**Locating the strain along [001] under uniaxial stress that gives AlRu (CsCl type) a chosen uniaxial stress**

For AlRu (CsCl type), the question is which strain along [001] under uniaxial stress gives a uniaxial stress of 2.980 GPa, to within 0.500 GPa. It is answered with PBE calculations in VASP. Only the following settings can be calculated: -2.4, -1.2, +1.2 and +2.4 %.

At -2.4 %, the first result is -5.835 GPa. So far the value is too low. It is known that more stretching needs more tensile stress. Accordingly, -1.2 % is tried next and gives -2.807 GPa. Drawing a straight line through the last two results gives about +1.1 %, so the next run is at +1.2 %, the nearest setting. It gives 2.635 GPa. That meets the target of 2.980 GPa within the tolerance, and the search stops after three runs.